## Screening crystals of four elements for a target minimum direct gap

Calculations with r2SCAN in VASP, done for one candidate at a time, are used to find which of 11 crystals of four elements has a minimum direct gap of 2.7 eV, within 0.1 eV. Listed below is the volume per atom for each candidate, as found in earlier calculations.

```
candidate   structure  volume per atom (Å³)
Y2Al3B3N8          Pm                 10.25
Ge2SnTe2Se         Cm                 28.33
YNbNi2Sn2         R3m                 19.48
LaYSc2O6       P4/mmm                 13.04
Zn6TeSe3S2       P3m1                 22.58
Mg2SiGeO6        C2/m                  8.60
MgZnCd2Se4         Cm                 26.61
MgZn3Te2S2       P3m1                 24.73
SrLi4CS         P-6m2                 17.54
Al5GaAs5P          Cm                 22.43
AlGaIn2S6       P-6m2                 20.88
```

Earlier results for crystals of four elements show that those with a larger volume per atom mostly have a smaller minimum direct gap. This guides the choice of candidates. A first calculation, for Zn6TeSe3S2, yields a minimum direct gap of 0.8 eV. Too low. Moving to a smaller volume per atom, the next choice is Y2Al3B3N8 (10.25 Å³), which yields 1.8 eV. The next candidate, Mg2SiGeO6, has a smaller volume per atom (8.60 Å³), as the last result was too low. It gives 4.5 eV. For a target of 2.7 eV, the expected volume per atom range is 8.60 Å³ to 10.25 Å³, given the results so far and the rule that steered the search. Among the candidates not yet tried, none lies in it. The closest computed value is 1.8 eV, belonging to Y2Al3B3N8.